Target: a mean nearest-neighbour distance of 2.044 Å for SrCaTi2O6 (I-42m), within 0.002 Å. Setting varied: biaxial strain in the (001) plane. Method: PBEsol in Quantum ESPRESSO 7.5. The data set covers -4.5, -3, -1.5 and 0 % and no other settings.

At -3 %, the first run gives 2.033 Å. So far the result is too low. We know that stretching a crystal usually moves its atoms apart. This points to 0 %, which gives 2.057 Å. A straight line through the last two runs reaches the target at about -1.6 %. The nearest available setting is -1.5 %. It gives 2.045 Å. That is within the tolerance. In total the search took three runs.